Task: among 11 crystals of space group I4/mmm, find one with a mean nearest-neighbour distance of 2.545 Å, within 0.040 Å. I compute one candidate at a time, using PBEsol in VASP.

I already have the mean atomic mass for each candidate. It is listed here:

```
candidate,mean atomic mass (u)
Pb5Te4Se,162.5
TaNiSi2,74.0
Hf2Ti3N5,57.1
LaScGe,85.5
Zr3C2N,52.0
LiNi8,52.9
Al6Ni,31.5
HfV2N3,53.7
ZrGa2Fe2,68.5
V2TlS2,74.1
Zr2TaN3,67.6
```

For crystals of space group I4/mmm, I know from earlier results that the mean nearest-neighbour distance is mostly larger when the mean atomic mass is higher. I pick candidates accordingly. I begin with HfV2N3 and get a mean nearest-neighbour distance of 2.010 Å. Too low a result was obtained, and the next candidate, LaScGe, was picked for its higher mean atomic mass of 85.5 u. Its result is 2.982 Å. A linear estimate gives a mean atomic mass of about 71.2 u. Among the remaining candidates, ZrGa2Fe2 is closest with 68.5 u. It gives 2.489 Å. That is below the target. Next is TaNiSi2, with a higher mean atomic mass of 74.0 u. Result: 2.569 Å. That is the crystal sought. I needed four runs to find it.